For GaBP2 (P3m1), the strain along [0001] under uniaxial stress is sought at which the volume per atom comes to 15.982 Å³, with a tolerance of 0.020 Å³. Each run uses PBE as implemented in VASP. The available runs are restricted to the settings -2, -1, 0, +1 and +2 %.

The first run, at +1 %, gives 16.141 Å³. The last value was too high. Because stretching a crystal usually gives it more volume, the search continued at 0 %, where the value is 16.024 Å³. Since the last step did not go far enough, the setting is advanced to −1 %, which yields 15.910 Å³. No setting meets the tolerance. The target of 15.982 Å³ lies between the results for the neighbouring settings −1 % and 0 %, but neither is close enough. The nearer of the two is 0 %, with 16.024 Å³. Linear interpolation between the two results reaches the target at about −0.4 %.